The search is for one of 16 crystals of three elements with an effective hole mass of 1.019 mₑ, give or take 0.080 mₑ. Each candidate is calculated in turn with PBEsol in VASP. Previous calculations provide a starting point: the minimum direct gap of each candidate, shown here.

```
candidate  structure  minimum direct gap (eV)
Mg2PN3        Cmc2_1                      4.3
SrAgAs      P4_2/mmc                      0.7
Tl3SbS3          R3m                      1.2
Cd7Se2S5       I-4m2                      0.8
SrTiO3          I4/m                      2.9
LaBiO3         P-3m1                      2.5
BiVO4       I4_1/amd                      2.5
Zn2Cd5S7         R3m                      1.1
NaCaI3          Pnma                      3.4
Li3IBr2       I4/mmm                      4.5
In2CdSe4         I-4                      0.9
RbBiF4          R-3m                      4.6
Cu2SiSe3          Cc                      0.3
Ga2HgTe4         I-4                      0.7
CsLaO2      P6_3/mmc                      2.9
MgZn5S6         P3m1                      2.2
```

The choice is guided by a pattern seen earlier in crystals of three elements. Those whose minimum direct gap is larger mostly have a larger effective hole mass.

First up is Ga2HgTe4, and its effective hole mass is 0.145 mₑ.

The result is below the target, so we turn to a crystal with a larger minimum direct gap, namely MgZn5S6 (2.2 eV), which gives 0.468 mₑ.

The value lies below the target. A crystal with a larger minimum direct gap should help, so NaCaI3 (3.4 eV) is next, giving 1.035 mₑ.

With this result, the search is over: this is the crystal we wanted, found after three runs.